**Controlling the band gap of Sb2Se3 (Pnma) with the strain along [010] under uniaxial stress: a worked exercise**

The band gap of Sb2Se3 (Pnma) depends on the strain along [010] under uniaxial stress. We look for the strain along [010] under uniaxial stress at which it equals 1.154 eV, within 0.007 eV. All runs use HSE06@PBE in GPAW 26.7.0. Before these calculations, all structures had been relaxed with PBE+D3(BJ). The calculations are limited to the settings 0, +1, +2 and +3 %.

Step 1: run at 0 %. The value is 1.245 eV.

The first setting lies at the end of the range. Its value is too high. So the search continues on the one side that is left, with +2 %. This gives 1.155 eV. That is close enough to 1.154 eV. No further run is needed.